Among 9 crystals of space group P4/mmm, one with a formation energy of -2.395 eV/atom within 0.100 eV/atom is sought. The calculations use r2SCAN in VASP, one candidate at a time.

Earlier calculations already provide mean nearest-neighbour distance for all candidates, summarised in this table.

```
candidate  mean nearest-neighbour distance (Å)
Hf2AlInO6                               2.1532
Cs2AlAuI6                               3.0572
SrTiFe2O6                               2.0125
TaCo2Ir                                 2.6258
ZnHgSeS                                 2.7117
SrZr2SnO6                               2.2437
MgHfAl2O6                               1.9442
RbKH2                                   2.9214
Cd3SnTe4                                3.0307
```

For crystals of space group P4/mmm, earlier results indicate that formation energy is mostly higher where mean nearest-neighbour distance is larger. The search uses this to pick candidates. Starting with RbKH2, the calculation gives -0.267 eV/atom. Since the result is above the target, Hf2AlInO6 is chosen next for its smaller mean nearest-neighbour distance of 2.1532 Å. Its result is -2.464 eV/atom. That matches -2.395 eV/atom closely enough, so the search stops after two runs.